### Finding the strain along [1-100] under uniaxial stress that sets the band gap of B (R-3m)

The target is a band gap of 2.315 eV for B (R-3m), within 0.020 eV. The setting to vary is the strain along [1-100] under uniaxial stress. Each run uses PBE0@PBE in GPAW. The geometries used here were relaxed with another method, PBEsol. The choice of setting is limited to -3, -1.5, 0, +1.5 and +3 %.

Start at +1.5 %. The result is 2.626 eV.

Too high. One point cannot show the direction. We try 0 % and get 2.529 eV.

A linear estimate from the last two runs gives about -3.3 %. The closest setting we can use is -3 %. The result is 2.325 eV.

This is within the tolerance of the target value. We stop here after three runs.